Which of the crystals that contain chlorine has the wanted density

Which of 14 crystals that contain chlorine has a density of 2.5 g/cm³, within 0.2 g/cm³? The density is calculated with PET-OMat-S in UPET, one candidate at a time. Before any calculation, the mean atomic mass of every candidate is at hand:

| candidate | mean atomic mass (u) |
|---|---|
| Cs2MnAuCl6 (P-3m1) | 73.0 |
| RbKInCuCl6 (F-43m) | 51.6 |
| K2ScAuCl6 (Fm-3m) | 53.3 |
| PbClF (P4/nmm) | 87.2 |
| Mg3H2Cl4 (I4/mmm) | 24.1 |
| CsRbPb2Cl6 (P4/mmm) | 84.5 |
| La3In4Cl (I4/mcm) | 113.9 |
| KNaCl2 (R-3m) | 33.2 |
| Cu2NCl (P3m1) | 44.1 |
| KYBr2Cl2 (R3m) | 59.8 |
| Cu3TeS3Cl (R3m) | 56.2 |
| CsClO3 (R3m) | 43.3 |
| KZn2BCl2O3 (R32) | 33.3 |
| CsRbCa2Cl6 (P4/mmm) | 51.1 |

In earlier results for crystals that contain chlorine, those with a higher mean atomic mass mostly had a higher density. This rule shapes which candidate comes next.

First up is CsRbPb2Cl6, with a result of 3.7 g/cm³. This is above the target. A candidate with a lower mean atomic mass should help, and KYBr2Cl2 has one, at 59.8 u. Its result is 3.2 g/cm³. A straight line through the last two results puts the target at a mean atomic mass of about 25.2 u. Of the candidates left, Mg3H2Cl4 comes nearest, at 24.1 u. It gives 1.8 g/cm³. By a linear estimate, the target sits at a mean atomic mass of about 41.9 u. The best match left is CsClO3, whose mean atomic mass is 43.3 u. The calculation gives 3.3 g/cm³. The last two results define a straight line. It reaches the target at a mean atomic mass of roughly 33.1 u. KNaCl2, at 33.2 u, is the nearest candidate left, and it gives 2.0 g/cm³. Following a straight line through the last two points leads to a mean atomic mass of about 37.1 u. Among the remaining crystals, KZn2BCl2O3 is closest, at 33.3 u. It yields 2.6 g/cm³. This crystal is the one the search was looking for.